Searching among films that contain selenium for a given electron affinity

Which of 10 films that contain selenium reaches an electron affinity of 4.261 eV, within 0.030 eV? To answer this, the electron affinity is calculated with LDA in Quantum ESPRESSO, one candidate after another. As a starting point, the table below collects the band gap of each candidate, as obtained in earlier calculations.

| candidate | crystal structure | film | band gap (eV) |
|---|---|---|---|
| Pb2TeSe(11-20) | R-3m | 8.8 Å | 0.80 |
| ZnHgTeSe(11-20) | R3m | 4.2 Å | 1.72 |
| K2Se(111) | antifluorite | 4.3 Å | 1.94 |
| PbSe(110) | rock salt | 17.4 Å | 0.56 |
| Fe3Se2S4(001) | – | 8 Å, Se at the surface | 0.31 |
| ZnCd2SeS2(010) | Cm | 6.0 Å | 1.70 |
| Zn3SeS2(010) | Cc | 11.4 Å | 2.13 |
| SnPb2TeSe2(110) | I4/mmm | 9.2 Å | 0.21 |
| Pb5SeS4(100) | I4/mmm | 8.3 Å | 1.02 |
| CdHgSeS(11-20) | P3m1 | 6.3 Å | 1.42 |

For films that contain selenium, earlier results indicate that a larger band gap mostly comes with a smaller electron affinity. This relation is used to direct the search.

The first crystal calculated is Fe3Se2S4(001), which gives 4.679 eV. The result lies above the target, so the next candidate should have a larger band gap. This is PbSe(110), whose band gap is 0.56 eV, and it yields 4.243 eV. This is accordingly the crystal that the search set out to find.